Control of the density of LaFeO3 (R-3c) by the pressure

To find where the density of LaFeO3 (R-3c) equals 7.507 g/cm³ within 0.020 g/cm³, we vary the pressure and calculate each setting with PBEsol in VASP. We compute this quantity only at 0, 4, 8 and 12 GPa.

The search begins at 4 GPa, which yields 7.379 g/cm³. With the current value too low, we turn to 12 GPa, because pressure raises the density. This run yields 7.650 g/cm³.

The straight line through the two most recent points crosses the target at roughly 7.8 GPa. Running at 8 GPa, as close as the settings allow, gives 7.521 g/cm³. With this value inside the tolerance around the target of 7.507 g/cm³, the search concludes.